The target was an elastic constant C12 of 42.29 GPa, within 4.00 GPa. The candidates were 10 crystals that contain aluminium. I calculated one at a time, with RPBE in SIESTA. Here is the formation energy of each candidate from earlier calculations.

\begin{tabular}{lr}
\hline
candidate & formation energy (eV/atom) \\
\hline
ScAlO3 (R3c) & -3.1046 \\
Al2Co (CdI2 type) & -0.2285 \\
Al2SbAs (P-4m2) & -0.3364 \\
TiAlRu2 (Heusler) & -0.7420 \\
Al2O3 (R-3c) & -2.8189 \\
AlSb (wurtzite) & -0.2113 \\
Al2Re (CdI2 type) & -0.1338 \\
Sc3AlO6 (R3) & -3.2271 \\
MgAlHC (P4/mmm) & 0.1355 \\
Al4CoPt (I422) & -0.5087 \\
\hline
\end{tabular}

Earlier results for crystals that contain aluminium show that those with a higher formation energy mostly have a lower elastic constant C12. I used that to pick the next candidate.

1. I started with Al2Co, which gave 111.86 GPa.
2. The value was too high, so the next candidate needed a higher formation energy. MgAlHC has 0.1355 eV/atom. Its result was 43.31 GPa.

That matches 42.29 GPa within the tolerance. This is the one. It took two runs.